This section locates, by PBE calculations in GPAW, the biaxial strain in the (001) plane for which the volume per atom of In4Sn (C2/m) equals 27.78 Å³ within 0.05 Å³. Calculations are available only at -1.5, -0.75, 0, +0.75 and +1.5 %.

A first run at 0 % returns 27.22 Å³.

It is known that stretching a crystal usually gives it more volume. As the result was too low, the search moved to +0.75 % and obtained 27.50 Å³.

The linear estimate from the last two runs places the target near +1.50 %. We run at +1.5 %, the closest available setting, and obtain 27.78 Å³.

This result lies within the tolerance, which ends the search after three runs.